## Pressure as a means to set the volume per atom of Sc3Al2InN6 (P3m1)

The aim here is to find the pressure that gives Sc3Al2InN6 (P3m1) a volume per atom of 10.16 Å³, within 0.02 Å³. All runs use PET-OMAD-S, in UPET. Runs are available only at 0, 2, 4, 6 and 8 GPa.

The first run, at 0 GPa, gives 10.42 Å³.

The result so far is too high. Since pressure lowers the volume per atom, the next setting is 2 GPa. It gives 10.33 Å³.

A linear estimate from the last two runs puts the target near 5.8 GPa. The closest available setting is 6 GPa, which gives 10.15 Å³.

This meets the target of 10.16 Å³ within the tolerance. The search is complete.

The table below lists all runs in the order in which they were made.

| pressure (GPa) | volume per atom (Å³) |
|---|---|
| 0 | 10.42 |
| 2 | 10.33 |
| 6 | 10.15 |